Which of 12 crystals that contain zirconium has a longitudinal speed of sound of 7.90 km/s, within 0.10 km/s? To answer this, we calculate the longitudinal speed of sound with rigid-ion Morse in LAMMPS, one candidate at a time. The following table shows the volume per atom of the candidates, as found in earlier calculations.

| candidate | structure | volume per atom (Å³) |
|---|---|---|
| ZrGe2O6 | P-31m | 10.45 |
| MgZrTiO5 | Cmc2_1 | 12.72 |
| Zr4TiSn3O16 | Pmm2 | 12.24 |
| Ba3SrZr4O12 | Im-3m | 14.68 |
| Sr6ZrO8 | Fm-3m | 17.72 |
| BaZr2O5 | C2/m | 15.35 |
| Li2ZrSiO5 | P4/nmm | 10.90 |
| SrZrO3 | cubic perovskite | 14.38 |
| ZrTiO4 | I-4m2 | 12.91 |
| SrCaZr2O6 | Cmmm | 13.74 |
| ZrCoO3 | R-3 | 12.00 |
| Mg4ZrTiO8 | C2/m | 11.52 |

The choice is guided by earlier results for crystals that contain zirconium. In these, a larger volume per atom mostly comes with a lower longitudinal speed of sound. The search starts with BaZr2O5, which gives 6.34 km/s. Below the target: a smaller volume per atom is needed, and MgZrTiO5, at 12.72 Å³, gives 8.10 km/s. A linear estimate from the two most recent results suggests a volume per atom of roughly 13.02 Å³. The closest candidate left is ZrTiO4, at 12.91 Å³, which yields 8.25 km/s. The rule of thumb does not hold for ZrTiO4, whose result lies further from the target. Clearly more than the volume per atom counts here, and we continue. To bring the value down, the next pick had a larger volume per atom. It was SrCaZr2O6, whose volume per atom was 13.74 Å³, and the result was 7.83 km/s. This matches the target within the tolerance, so this crystal is the one we were looking for.